Adjustment of biaxial strain in the (0001) plane to reach a chosen minimum direct gap for Ga2In2Se3S (P3m1)

For Ga2In2Se3S (P3m1), the biaxial strain in the (0001) plane is sought at which the minimum direct gap comes to 0.43 eV, with a tolerance of 0.02 eV. Each run uses LDA as implemented in CP2K. The available runs are restricted to the settings -1.5, -1, -0.5 and 0 %.

Starting at 0 %, the calculation returns 0.35 eV.

Because the initial run was made at the extreme setting and its value was too low, the search could continue in one direction only. At -1 % the value is 0.54 eV.

From the last two runs, a linear estimate puts the target at approximately -0.42 %. The next run is therefore at -0.5 %, the nearest setting available, and gives 0.44 eV.

With this result the target of 0.43 eV is met within the tolerance, and the search ends.